Which of the crystals that contain gallium has the wanted band gap

The task is to find which of 12 crystals that contain gallium has a band gap of 3.869 eV, give or take 0.100 eV. Each candidate is calculated in turn with r2SCAN, using VASP 6.6.1.

To guide the choice, the table below gives the mean atomic mass of each candidate, which is known in advance.

```json
[
  {"candidate": "Mg4GaInAg2S8", "structure": "Amm2", "mean atomic mass (u)": 47},
  {"candidate": "ScTaGa2Pd2", "structure": "Pmc2_1", "mean atomic mass (u)": 96},
  {"candidate": "ZnGa2SnN4", "structure": "Pm", "mean atomic mass (u)": 47},
  {"candidate": "TiCr2Ga5", "structure": "I4/mmm", "mean atomic mass (u)": 63},
  {"candidate": "Ga2In2AsP3", "structure": "Amm2", "mean atomic mass (u)": 67},
  {"candidate": "AlGaIn2Sb4", "structure": "I-42m", "mean atomic mass (u)": 102},
  {"candidate": "AlGaI6O18", "structure": "P3", "mean atomic mass (u)": 44},
  {"candidate": "GaInTe2", "structure": "R-3m", "mean atomic mass (u)": 110},
  {"candidate": "LuGaO3", "structure": "R3m", "mean atomic mass (u)": 59},
  {"candidate": "AlGa3SbAs3", "structure": "R3m", "mean atomic mass (u)": 73},
  {"candidate": "Ga3As2P", "structure": "Cc", "mean atomic mass (u)": 65},
  {"candidate": "SmGa3Au", "structure": "I-4m2", "mean atomic mass (u)": 111}
]
```

Earlier results for crystals that contain gallium show that those with a higher mean atomic mass mostly have a smaller band gap. This trend guides the choice among the candidates.

1. First in line is SmGa3Au, with a result of 0.000 eV.
2. To bring the value up toward the target, we take AlGaI6O18, with a lower mean atomic mass of 44 u. Its result is 3.934 eV.

That result lies within the tolerance, which makes this crystal the one being sought. The search ends after two runs.